## IrSn (NiAs type): finding the strain along [1-100] under uniaxial stress for a given Fermi velocity

Find the strain along [1-100] under uniaxial stress that brings the Fermi velocity of IrSn (NiAs type) to 7.294 ×10⁵ m/s within 0.040 ×10⁵ m/s. Calculations use PBE in VASP 6.6.1. We may carry out runs at 0, +1.5, +3 and +4.5 % and at no intermediate or additional settings.

A first calculation at 0 % yields 7.536 ×10⁵ m/s.

The first run, at the outermost setting, gave a value that is too high. With that, the search can only move in one direction. Next comes +1.5 %, with a result of 7.321 ×10⁵ m/s.

The result agrees with the target of 7.294 ×10⁵ m/s within the tolerance, so no further runs are needed.